Calculations with PET-MAD-S 1.6 in UPET 0.3.1 were used to find the shear strain between [110] and [001] that brought the mean nearest-neighbour distance of Cu3Au (Cu3Au type) to 2.627 Å, within 0.001 Å. Runs were possible only at 0, +0.75, +1.5 and +2.25 %.

The first run, at 0 %, gave 2.647 Å.
The result of the first run, made at an end of the range of settings, was too high. That left only the settings on one side. +1.5 % was tried next and gave 2.633 Å.
A straight line through the last two runs reached the target at about +2.14 %. The nearest available setting was +2.25 %, which gave 2.626 Å.
The result lay within the tolerance, so the search stopped there.